**Searching crystals that contain selenium for a given minimum direct gap**

Which of 17 crystals that contain selenium has a minimum direct gap of 2.95 eV, within 0.20 eV? The minimum direct gap was calculated for one candidate at a time with GLLB-SC in GPAW. Before these calculations, all structures were relaxed with PBEsol.

The known mean atomic masses of the candidates are as follows.

| candidate | structure | mean atomic mass (u) |
|---|---|---|
| Ag3AsSe3 | R3c | 90.78 |
| CdPb3Te3Se | Amm2 | 149.47 |
| MgPb2TeSe2 | Imm2 | 120.71 |
| Sc2Cu2SeS3 | C2 | 49.02 |
| Cd5PbTeSe5 | Cm | 107.64 |
| RuSe2 | Pa-3 | 86.34 |
| BaSeS3 | P2_1/m | 62.50 |
| MgSe | zinc blende | 51.64 |
| Al2Se3 | R3 | 58.18 |
| Mg5Cd3Se8 | P222 | 68.16 |
| Li2HfPbSe4 | Pmm2 | 89.43 |
| MgZn2CdSe4 | Cm | 72.92 |
| Zn4SeS3 | Pm | 54.58 |
| BaSeS | Cc | 82.79 |
| TeSe5 | C2 | 87.08 |
| SrSe | rock salt | 83.30 |
| ZnCd2Se3 | P3m1 | 87.85 |

Among crystals that contain selenium, a higher mean atomic mass has in earlier results mostly gone together with a smaller minimum direct gap, and the search makes use of this. The first candidate is Zn4SeS3, whose minimum direct gap comes out as 3.21 eV. The value lies above the target. BaSeS3, whose mean atomic mass is higher at 62.50 u, is therefore calculated next and gives 2.10 eV. Linear estimate from the last two points: target at a mean atomic mass of about 56.44 u. Closest remaining candidate: Al2Se3, at 58.18 u. Result: 2.81 eV. This is the crystal that was looked for, and the search concludes after three runs.